Finding the biaxial strain in the (001) plane at which Ta2VC3 (Immm) reaches a target volume per atom

The goal is a volume per atom of 10.361 Å³ for Ta2VC3 (Immm), within 0.030 Å³, by adjusting the biaxial strain in the (001) plane. The runs below were done with r2SCAN in GPAW. The set of settings is fixed at -2.4, -1.2, 0, +1.2 and +2.4 %, and runs outside that set are not possible.

Starting at 0 %, the calculation gives 10.515 Å³. The value so far is too high. Since stretching a crystal usually gives it more volume, the next setting to try is -2.4 %, which gives 10.177 Å³. From a straight line through the two most recent results, the target should be at about -1.1 %. The run at -1.2 %, as close as possible to that, gives 10.342 Å³. That falls within the tolerance around the target, which ends the search.